The mean nearest-neighbour distance of GaBP2 (P3m1) as a function of the biaxial strain in the (0001) plane

Using ABINIT 10.8.3 with PBEsol, we search for the biaxial strain in the (0001) plane at which the mean nearest-neighbour distance of GaBP2 (P3m1) comes to 2.0801 Å within 0.0006 Å. We can run calculations at -0.5, 0, +0.5 and +1 %, and at no other settings.

The first run, at 0 %, gives 2.0766 Å. So far the value is too low. Since stretching a crystal usually moves its atoms apart, the next run moves to the side that this points to, with +1 %, and gives 2.0846 Å. A straight line through the last two runs reaches the target at about +0.44 %. The nearest available setting is +0.5 %, which gives 2.0805 Å. The result falls within the tolerance, which completes the search in three runs.